Crystals that contain vanadium with a prescribed Young's modulus

This entry seeks, among 13 crystals that contain vanadium, one with a Young's modulus of 91 GPa, within 10 GPa. The Young's modulus is calculated for one candidate at a time with SevenNet-l3i5 in SevenNet. Earlier calculations give the formation energy of each candidate, as listed below.

| candidate | structure | formation energy (eV/atom) |
|---|---|---|
| V6FePt | Pm-3 | −0.295 |
| VCo2PdSi2 | P2_1/m | −0.566 |
| V6NiSn | Pm-3 | −0.062 |
| VMoN2 | Pmm2 | −0.744 |
| VWSi3Ge | P4mm | −0.282 |
| VWC | P3m1 | −0.266 |
| Ta2NbV2C5 | Immm | −0.483 |
| TiVC2 | Imma | −0.673 |
| ScVSi2S2 | P4mm | −0.847 |
| TiVSi3Ge | C2 | −0.466 |
| VFeNiGe | F-43m | −0.193 |
| V4Co2Ni2SiGe3 | Fmm2 | −0.318 |
| Hf2VC3 | P-3m1 | −0.771 |

In earlier results for crystals that contain vanadium, crystals whose formation energy is higher mostly had a lower Young's modulus. The search follows this rule within the family. Ta2NbV2C5 comes first. Its Young's modulus is 400 GPa. Too high a value calls for a higher formation energy. The candidate V6NiSn, with −0.062 eV/atom, is calculated next and gives 97 GPa. The search ends here, since this crystal meets the target of 91 GPa.